Finding the thickness of a film with (10-10) faces that gives InN (wurtzite) the wanted electron affinity

For InN (wurtzite), we want the thickness of a film with (10-10) faces at which its electron affinity equals 5.03 eV within 0.02 eV. Runs with PBEsol in VASP 6.6.1 settle this. Calculations were possible only at 6.1, 9.2, 12.3 and 15.3 Å.

At 9.2 Å, the first calculation gives 4.84 eV. That is too low, and one run does not tell us which way to go, so a second run follows at 6.1 Å. It gives 4.62 eV.

The last change took us further from the target, so 12.3 Å, on the other side, comes next. It gives 4.97 eV. Still short of the target after a step in the right direction, we move on to 15.3 Å and get 5.04 eV. With this result inside the tolerance, we can stop the search.